From a set of 16 crystals of space group Cm, a crystal with a shear modulus of 71.92 GPa, allowing a deviation of 3.00 GPa, is to be found. Each candidate is calculated individually in UPET at the PET-OMAD-S level. Earlier calculations provide the volume per atom for each candidate. These values are collected below.

| candidate | volume per atom (Å³) |
|---|---|
| InB5P6 | 13.361 |
| Al3GaSbAs3 | 24.238 |
| MgZn3Hg2S6 | 21.621 |
| Cu5AuSn4Bi2 | 19.831 |
| Cd4Te3S | 31.679 |
| ZnCd3SeS3 | 24.074 |
| Sc5InN6 | 13.370 |
| Cd4TeS3 | 26.903 |
| TaNbAsP | 16.329 |
| Li2TiCu2S4 | 17.901 |
| Ga7As3P4 | 21.168 |
| AlIn4Sb5 | 33.384 |
| Al3Ga2Sb2As2P | 24.525 |
| Ga5AsP4 | 20.587 |
| Cd3Pb9Te6SeS5 | 28.048 |
| Mg3Cd5Te8 | 33.896 |

Among crystals of space group Cm, earlier results show that the shear modulus is mostly lower where the volume per atom is larger. The candidates are chosen with this in mind.

As the first candidate, AlIn4Sb5 is calculated, and its shear modulus comes out as 20.54 GPa.

The last result falls short of the target. A candidate with a smaller volume per atom is therefore calculated: Ga7As3P4 (21.168 Å³), which yields 41.66 GPa.

This result is below the target, so a crystal with a smaller volume per atom is taken next: Sc5InN6, whose volume per atom is 13.370 Å³. It gives 71.55 GPa.

This is within the tolerance around the target of 71.92 GPa, so this crystal is the one sought. The search is ended after three runs.